Searching films with (001) faces for a target ionisation energy

We look for a crystal with an ionisation energy of 6.6 eV, give or take 0.1 eV, among 8 films with (001) faces. Each candidate is calculated in turn with HSE06@PBE in GPAW 26.7.0. Before these calculations, the structures were relaxed with a different method, PBEsol.

We start from results that are already available. Earlier calculations give the following values of band gap for the candidates.

<table>
<tr><th>candidate</th><th>crystal structure</th><th>film</th><th>band gap (eV)</th></tr>
<tr><td>Na2S(001)</td><td>Pnma</td><td>16.6 Å</td><td>2.906</td></tr>
<tr><td>CdBiS2Cl(001)</td><td>Pnma</td><td>6.3 Å</td><td>2.069</td></tr>
<tr><td>NaClO4(001)</td><td>Cmcm</td><td>14.2 Å</td><td>7.574</td></tr>
<tr><td>BaZrS3(001)</td><td>Pnma</td><td>3.5 Å</td><td>1.902</td></tr>
<tr><td>MgGeO3(001)</td><td>C2/m</td><td>18.7 Å</td><td>4.395</td></tr>
<tr><td>CaMgO4(001)</td><td>P2_1/c</td><td>5.2 Å</td><td>4.963</td></tr>
<tr><td>ZrSO(001)</td><td>P2_13</td><td>5.7 Å</td><td>3.500</td></tr>
<tr><td>KSbF6(001)</td><td>Fm-3m</td><td>4.5 Å</td><td>7.948</td></tr>
</table>

To choose among the candidates, we relied on a trend seen in earlier results for films with (001) faces: a larger band gap mostly comes with a higher ionisation energy.

We start with MgGeO3(001), which gives 7.8 eV. The result is above the target. We therefore pick Na2S(001), whose band gap is smaller at 2.906 eV, and obtain 4.7 eV. The next candidate is chosen with a straight line through the last two results, which meets the target at a band gap of about 3.819 eV. This is closest to ZrSO(001) (3.500 eV), which gives 6.1 eV. The search is stopped at this point. Taken together, the results and the search rule place the band gap of the wanted crystal between 3.500 eV and 4.395 eV, with 6.6 eV as the aim. No untried candidate has a band gap inside that interval. The nearest value we obtained was 6.1 eV, for ZrSO(001).